## Searching crystals that contain zinc for a given maximum zone-centre phonon frequency without LO shift

Here's a search through 12 crystals that contain zinc for a maximum zone-centre phonon frequency without LO shift of 497.6 cm⁻¹ (tolerance 30.0 cm⁻¹). Each maximum zone-centre phonon frequency without LO shift is a PBE+D3(BJ) calculation in the unnamed plane-wave code, done one candidate at a time.

The table lists the mean atomic mass of each candidate, which was known beforehand:

| candidate | structure | mean atomic mass (u) |
|---|---|---|
| ZrZnBr2O2 | P4mm | 58.07 |
| ZnCu3O4 | I4mm | 40.00 |
| Zn2PBr | R3m | 60.41 |
| ZnSiN2 | P-6m2 | 30.37 |
| ZnSn2O3 | P2_1/m | 58.47 |
| ZnSiCS | R3m | 34.38 |
| ZnCd3Se4 | I-42m | 89.81 |
| ZnPbI4 | R-3m | 130.03 |
| MgZnH4O4 | C2/m | 15.77 |
| ZnGeN2 | P-6m2 | 41.51 |
| ZnPbTeSe | R3m | 119.79 |
| ZnSn3O4 | I4mm | 60.69 |

Earlier results for crystals that contain zinc show that a higher mean atomic mass mostly goes with a lower maximum zone-centre phonon frequency without LO shift, so that's a useful guide for picking the next candidate. First up: ZnSiCS, with a maximum zone-centre phonon frequency without LO shift of 877.1 cm⁻¹. Too high. Moving to a higher mean atomic mass, the next candidate is ZnGeN2 (41.51 u), which gives 658.8 cm⁻¹. That's too high, so next is a crystal with a higher mean atomic mass: ZrZnBr2O2, at 58.07 u. It gives 583.5 cm⁻¹. A straight line through the last two results puts the target at a mean atomic mass of about 76.96 u. Of the candidates left, ZnCd3Se4 is closest (89.81 u), and it gives 195.2 cm⁻¹. Drawing a straight line through the previous two points, the target should be near a mean atomic mass of 65.09 u. The nearest remaining candidate is ZnSn3O4, at 60.69 u, which gives 550.9 cm⁻¹. After five runs, I have to report that the search came up empty. The results and the search rule both point to a mean atomic mass somewhere between 60.69 u and 89.81 u, and there's no untried candidate in that interval. ZnSn3O4's value of 550.9 cm⁻¹ was the nearest we got.